Tuning the mean nearest-neighbour distance of ZrHfO4 (P-4m2) by shear strain between [001] and [110]

Using VASP with PBEsol, we change the shear strain between [001] and [110] for ZrHfO4 (P-4m2) until its mean nearest-neighbour distance lies within 0.0004 Å of 2.0589 Å. Calculations are limited to the settings 0, +2.25, +4.5 and +6.75 %.

Starting point: 0 %, giving 2.0671 Å.

Since the first run, at an extreme setting, came out too high, the search can only move in one direction. +4.5 % is next and yields 2.0617 Å.

A straight line through the last two results points to roughly +6.8 %. We take +6.75 %, the nearest setting available, and get 2.0588 Å.

That meets the target 2.0589 Å within the tolerance. Search complete after three runs.